This search looks for the share of Ga replaced by In that brings the volume per atom of AlGa3P4 (Amm2) to 24.963 Å³, with a tolerance of 0.200 Å³, using PBE calculations run in the unnamed code. The available settings for this search are 0, 33.3, 66.7 and 100 %, so the answer has to be taken from these alone.

At 66.7 %, the starting point, the result is 23.498 Å³. This is too low, and a single run does not show which way to go. A second run at 100 % gives 24.925 Å³. Since this matches the target of 24.963 Å³ within the tolerance, no further runs are needed.